## Crystals of space group I4/mcm: locating a target density of states near the Fermi level

Which of 9 crystals of space group I4/mcm has a density of states near the Fermi level of 1.01 states/eV per atom, within 0.02 states/eV per atom? Candidates are calculated one after another with WC in FLEUR. Structural relaxation preceded these calculations and was done with PBEsol.

Each candidate's mean atomic mass, known beforehand, is given in the following table.

```
candidate  mean atomic mass (u)
RuSn2                     112.8
Hf2Ge                     143.2
RhPb2                     172.4
Zr2Si                      70.2
Ta2Si                     130.0
Co2Rh                      73.6
PtPb2                     203.2
Co2B                       42.9
Hf2Ni                     138.6
```

In earlier results for crystals of space group I4/mcm, crystals whose mean atomic mass is higher mostly had a lower density of states near the Fermi level. The search follows this rule within the family.

A first calculation, for Hf2Ge, yields 0.39 states/eV per atom. The value is below the target. A candidate with a lower mean atomic mass, Co2B at 42.9 u, gives 1.05 states/eV per atom. With the result too high, Zr2Si is chosen for its higher mean atomic mass of 70.2 u. It returns 0.50 states/eV per atom. After three runs, the search ends without a match. The guiding rule and the values obtained place the mean atomic mass of the wanted crystal between 42.9 u and 70.2 u, yet no candidate left untried has a value in this interval. Closest was Co2B, with 1.05 states/eV per atom.